## Matching a target band gap within a set of crystals of space group P4mm

Sought: which of 10 crystals of space group P4mm has a band gap of 2.20 eV, within 0.10 eV. The band gap is calculated with r2SCAN+rVV10 in VASP, one candidate at a time. The crystal structures had been relaxed with a different method, PBE, before these calculations.

Each candidate's mean atomic mass is known from the start. The values are as follows.

```
candidate   mean atomic mass (u)
ZrHfPb2O6                  78.01
BaHfFe2Si2                 80.61
Mn2Al2GaPb                 73.46
WMoSe6                     94.20
Sr2HfTiO6                  49.76
ZrTiPb2O6                  64.95
Sr2ZrTiO6                  41.03
Ba2HfTiO6                  59.70
SrZrPd4Si4                 71.69
LaY7H8O8                   37.39
```

The choice was guided by earlier results for crystals of space group P4mm: where the mean atomic mass is higher, the band gap is mostly smaller. BaHfFe2Si2 is calculated first. Its band gap comes out as 0.00 eV. Below target, so the next candidate has a lower mean atomic mass: Sr2HfTiO6 at 49.76 u, giving 3.01 eV. A straight line through the last two results puts the target at a mean atomic mass of about 58.06 u. Of those left, Ba2HfTiO6 comes nearest (59.70 u) and gives 2.82 eV. To bring the result down, ZrTiPb2O6 is calculated next, with a higher mean atomic mass of 64.95 u. It gives 2.15 eV. The crystal sought has been found.